Finding the pressure at which the volume per atom of Y2AlIn2N5 (Imm2) is 12.63 Å³, within 0.03 Å³, took several PET-MAD-S 1.6 calculations in UPET, which I describe below. Bear in mind that the calculations can be set up at 0, 3, 6 and 9 GPa and at no other settings.

At 9 GPa, the first calculation came out at 12.06 Å³. Since the value was too low and pressure lowers the volume per atom, the sensible next step was 3 GPa. It gave 12.42 Å³. From a linear estimate based on the last two runs, the target should lie near -0.5 GPa, so I went to the nearest available setting, 0 GPa, and got 12.63 Å³. This run, at 0 GPa, gave 12.63 Å³, which is close enough to 12.63 Å³, and so three runs were enough.